Screening crystals of space group I4/mmm for a target formation energy

This search looks for a formation energy of -2.5102 eV/atom, within 0.1000 eV/atom, among 12 crystals of space group I4/mmm. Each candidate is calculated in turn, using LDA in VASP.

Earlier calculations give the mean nearest-neighbour distance of every candidate. The values are listed below.

| candidate | mean nearest-neighbour distance (Å) |
|---|---|
| NiPdSn | 2.6218 |
| InNiSn | 2.6623 |
| In8CoCuPd2 | 2.6430 |
| Sr3Fe2O6 | 2.0524 |
| Si2Sn | 2.6537 |
| Ta3Cu4 | 2.5600 |
| Sc2InN3 | 2.1990 |
| Ti3MoC4 | 2.1259 |
| GaRu3 | 2.6032 |
| SiGe2 | 2.7036 |
| Y2SeO2 | 2.3945 |
| Zn2AlCu5 | 2.5243 |

The search relies on a rule for crystals of space group I4/mmm. From earlier results, those with a larger mean nearest-neighbour distance mostly show a higher formation energy.

Candidate 1 is Sc2InN3, with a result of -1.5114 eV/atom.

This is too high. So a crystal with a smaller mean nearest-neighbour distance is next: Sr3Fe2O6, with 2.0524 Å. It gives -2.5055 eV/atom.

The search is complete. This is the crystal it was looking for.